The biaxial strain in the (0001) plane required for a target volume per atom of HfS2 (CdI2 type)

The volume per atom of HfS2 (CdI2 type) should reach 21.68 Å³, within 0.05 Å³. The biaxial strain in the (0001) plane needed for this is found from PET-MAD-S 1.6+D3(BJ) calculations in UPET. Calculations are available only at the following settings: -3, -2, -1 and 0 %.

The run at -3 % comes first and gives 21.40 Å³. It is known that stretching a crystal usually gives it more volume. As the value is too low, the search moves to -2 % and obtains 21.71 Å³. The target of 21.68 Å³ is thus met within the tolerance, and the search stops here.